The search covers 14 bismuth-doped crystals. Change in volume per atom is calculated successively with PBEsol in VASP 6.6.1 until a value within 0.2 % of -1.0 % is found. For each candidate, the distance to the site's neighbours from earlier calculations is listed below.

| candidate | crystal structure | defect | mean distance to neighbours (Å) |
|---|---|---|---|
| TiZn2O4 | P4_322 | Bi-doped, cell of 28 atoms | 2.208 |
| TiZnO3 | R3c | Bi-doped, cell of 40 atoms | 2.146 |
| Au5Sb | R32 | Bi-doped, cell of 24 atoms | 3.011 |
| Sn2TeSe | R-3m | Bi-doped, cell of 28 atoms | 3.071 |
| Cu2HgBr4 | I-42m | Bi-doped, cell of 35 atoms | 2.798 |
| MoSiSn | P3_212 | Bi-doped, cell of 27 atoms | 2.875 |
| Si3Ge3N8 | P-6 | Bi-doped, cell of 28 atoms | 2.135 |
| CdPbS2 | R-3m | Bi-doped, cell of 28 atoms | 2.848 |
| Li3Pb | Fm-3m | Bi-doped, cell of 32 atoms | 2.862 |
| Si3SnC4 | P3m1 | Bi-doped, cell of 32 atoms | 2.221 |
| Si2SnO6 | C2 | Bi-doped, cell of 36 atoms | 2.108 |
| Sn2TeS3 | R-3m | Bi-doped, cell of 24 atoms | 3.091 |
| Au2Pb | cubic Laves | Bi-doped, cell of 24 atoms | 3.326 |
| Zr2Hf2CN3 | R3m | Bi-doped, cell of 32 atoms | 2.432 |

Earlier results for bismuth-doped crystals show that those with a larger distance to the site's neighbours mostly have a smaller change in volume per atom. This guides the choice of candidates.

Bi-doped Cu2HgBr4 is calculated first. Result: 1.9 %. The result exceeds the target. The next choice, Bi-doped Sn2TeS3, has a larger distance to the site's neighbours of 3.091 Å and gives -0.9 %. The result matches -1.0 %, so this crystal is the one sought. The search ends after two runs.